At which biaxial strain in the (001) plane does the mean nearest-neighbour distance of Zn3Te2S (C222) come to 2.4416 Å, within 0.0020 Å? The question is addressed by calculations with PBEsol, carried out in VASP. Calculations are available only at -2.4, -1.2, 0, +1.2 and +2.4 %, so the question can be answered only for these settings.

The first run, at +2.4 %, gives 2.4696 Å. Given that stretching a crystal usually moves its atoms apart, and that the present value is too high, the setting 0 % follows. Its result is 2.4520 Å. According to a linear estimate from the last two runs, the target lies at about -1.4 %. A run at the nearest available setting, -1.2 %, gives 2.4425 Å. Since the target of 2.4416 Å is met within the tolerance, the search stops here.